Pressure and the volume per atom of WSiGe (I4mm)

Target: a volume per atom of 13.572 Å³ for WSiGe (I4mm), within 0.040 Å³. Variable: pressure. Method: PBEsol in SIESTA 5.4.2. The calculations can be done at 0, 3, 6 and 12 GPa and at no other setting.

First run: 0 GPa, giving 14.278 Å³. Because pressure lowers the volume per atom and the current value is too high, the next setting to try is 3 GPa. This yields 14.087 Å³. Draw a straight line through the last two results. It meets the target at roughly 11.1 GPa. Next run: 12 GPa, giving 13.559 Å³. That meets the tolerance, and the search stops after three runs.